Which of 14 crystals of space group Pnma has a formation energy of −2.376 eV/atom, within 0.090 eV/atom? To find out, we run PBE+U calculations in VASP, one candidate per run.

Here is the mean atomic mass of each candidate, which is already known:

| candidate | mean atomic mass (u) |
|---|---|
| NaMnSiO4 | 24.3 |
| CrInO3 | 43.0 |
| LiEuGe2 | 76.0 |
| MnAlGeO4 | 31.2 |
| MgCoGeO4 | 31.4 |
| VNiAgO4 | 40.2 |
| EuPt4C | 157.4 |
| VSO5 | 23.3 |
| LiNiCuO2 | 32.2 |
| EuSb2S4 | 74.8 |
| Eu2ErRh | 143.5 |
| ErCoO3 | 54.8 |
| GdCrO3 | 51.4 |
| CaEuHg | 130.9 |

Going by earlier results for crystals of space group Pnma, those whose mean atomic mass is higher mostly have a formation energy that is higher. That steers the next pick. The first candidate is Eu2ErRh, and it gives −0.328 eV/atom. The value is too high. A crystal with a lower mean atomic mass is taken next, GdCrO3 (51.4 u), and gives −3.159 eV/atom. A straight line through the last two results puts the target at a mean atomic mass of about 76.9 u. Of the candidates left, LiEuGe2 is nearest, at 76.0 u, and gives −0.547 eV/atom. From a straight line through the last two results, we'd want a mean atomic mass around 58.8 u. That points to ErCoO3 (54.8 u), with a result of −2.675 eV/atom. This undershoots. The search turns to EuSb2S4, whose mean atomic mass is higher at 74.8 u. The result is −1.050 eV/atom. So this is where the search ends up after five runs. From the results so far and the rule we used to steer it, the crystal we want should have a mean atomic mass between 54.8 u and 74.8 u, with −2.376 eV/atom as the goal. None of the candidates we haven't tried yet falls inside that range. The closest result was for ErCoO3, at −2.675 eV/atom.